Finding the pressure that gives NaAs (P2_12_12_1) the wanted volume per atom

At which pressure does the volume per atom of NaAs (P2_12_12_1) reach 24.987 Å³, within 0.200 Å³? We answer this with calculations using PET-OMat-S in UPET 0.3.1. We can only run the calculations at the following settings: 0, 1, 2, 3 and 4 GPa. Values in between are not available.

For a start, we try 1 GPa, which gives 23.953 Å³. Our result is too low, so we need to move the setting. We know that pressure lowers the volume per atom. That points us to 0 GPa, which gives 24.915 Å³. We have hit the target of 24.987 Å³ closely enough, so no more runs are needed. In total the search took two runs.